**Selecting a crystal from films that contain cadmium by its band gap**

This search looks among 10 films that contain cadmium for one whose band gap equals 1.89 eV, within 0.08 eV. Candidates are calculated one after the other with LDA in CP2K 2026.2. For each candidate, the mean nearest-neighbour distance is already known from previous calculations and is listed below.

```
candidate          crystal structure                     film  mean nearest-neighbour distance (Å)
CdPbSeS(11-20)                   R3m                    6.0 Å                                2.528
Cd2Ge3Te5(11-20)                   –  10 Å, Cd at the surface                                2.783
Mg3Cd(10-11)                P6_3/mmc                    7.4 Å                                2.966
ZnCdSe2(11-20)                  P3m1                    6.2 Å                                2.432
CdSe(10-10)                        –  11 Å, Se at the surface                                2.577
CdZnS2(11-20)                   P3m1                    3.9 Å                                2.280
CdSiN2(010)                   Pna2_1                    6.7 Å                                1.804
Cd2TeSe(11-20)                  P3m1                    8.9 Å                                2.625
GaCdNiSn(10-10)                    –   7 Å, Ga at the surface                                2.479
Cd2HgTe2Se(11-20)               P3m1                    6.7 Å                                2.679
```

For films that contain cadmium, earlier results indicate that the band gap is mostly smaller where the mean nearest-neighbour distance is larger. The search uses this to decide which candidate to try.

Starting with CdZnS2(11-20), the calculated band gap is 2.68 eV. Since the value is too high, a candidate with a larger mean nearest-neighbour distance is chosen next. This is CdSe(10-10), whose mean nearest-neighbour distance is 2.577 Å, and its result is 1.10 eV. The last two results, joined by a straight line, meet the target at a mean nearest-neighbour distance of about 2.429 Å. Of the remaining crystals, ZnCdSe2(11-20) (2.432 Å) is closest. It gives 1.93 eV. That meets the target of 1.89 eV within the tolerance, and the search stops after three runs.